### A search of crystals that contain gallium for a prescribed band gap

For 9 crystals that contain gallium, the band gap is not yet known. The crystal that reaches 2.6 eV, within 0.1 eV, is located by calculating the candidates successively with G0W0@PBEsol in VASP 6.6.1. These calculations start from structures that had been relaxed with PBEsol.

Each candidate is listed below with its mean atomic mass, a quantity already known:

| candidate | mean atomic mass (u) |
|---|---|
| Ga2Tl2TeSe2S (Fmm2) | 108 |
| Al2GaAsP2 (I-4m2) | 43 |
| ScGaN2 (P-3m1) | 36 |
| NbGaO4 (P-4m2) | 38 |
| SrGaGeH (P3m1) | 58 |
| Al2GaSb2As (I-4m2) | 74 |
| Al2Ga2SbAs3 (Fmm2) | 67 |
| GaCuCl4 (Cmmm) | 46 |
| Al2GaN3 (P3m1) | 28 |

The choice follows a trend seen in earlier results for crystals that contain gallium, in which a higher mean atomic mass mostly goes with a smaller band gap.

The first candidate is Al2GaSb2As, for which the band gap comes out as 1.0 eV.

A lower mean atomic mass is called for, as the last value was too low. For Al2GaAsP2, with a mean atomic mass of 43 u, the calculation gives 2.1 eV.

According to a linear estimate, a mean atomic mass of approximately 29 u should meet the target. The nearest of the remaining crystals is Al2GaN3, whose mean atomic mass is 28 u, and the calculation gives 4.4 eV.

On a linear estimate from the two most recent results, the target corresponds to a mean atomic mass near 40 u. The closest remaining candidate is NbGaO4, at 38 u. Its result is 3.7 eV.

The search is concluded with a negative result. According to the results so far and the rule applied, the mean atomic mass of the sought crystal ought to lie in the interval from 38 u to 43 u. Every untried candidate lies outside it. The closest value recorded is 2.1 eV, for Al2GaAsP2.